Target: a minimum direct gap of 1.78 eV within 0.03 eV, among 8 crystals of space group Pmmn. Each candidate was calculated individually with LDA using CP2K. For all candidates, the mean atomic mass is already known and is given in the following table.

| candidate | mean atomic mass (u) |
|---|---|
| ZrNCl | 47 |
| V2O5 | 26 |
| ZrBrN | 62 |
| GaSBr | 61 |
| AlClO | 26 |
| MgZnO2 | 30 |
| ZrTiO4 | 34 |
| ZrIN | 77 |

The choice of candidates relied on earlier results for crystals of space group Pmmn, in which the minimum direct gap is mostly smaller where the mean atomic mass is higher. The first candidate is ZrTiO4, with a minimum direct gap of 2.20 eV. Too high. Moving to a higher mean atomic mass, the next candidate is ZrNCl (47 u), which yields 1.77 eV. This crystal meets the criterion, and the search stops here.